### Biaxial strain in the (001) plane and the volume per atom of CaO (rock salt)

Sought here is the biaxial strain in the (001) plane at which CaO (rock salt) attains a volume per atom of 13.52 Å³, within 0.04 Å³, as calculated with PBEsol+D4 in the unnamed code. Calculations can only be run at 0, +1, +2 and +3 %.

At 0 %, the first run gives 13.40 Å³. So far the value is too low. Since stretching a crystal usually gives it more volume, the next setting lies on the side that corrects this, and +2 % gives 13.80 Å³.

According to a straight line through the last two runs, about +0.6 % should meet the target. The run at +1 %, the closest setting, gives 13.60 Å³. Here no available setting meets the tolerance. The target of 13.52 Å³ falls between the results for the adjacent settings 0 % and +1 %. The closest result is 13.60 Å³, from +1 %. On a straight line between the two, the target would lie at about +0.6 %.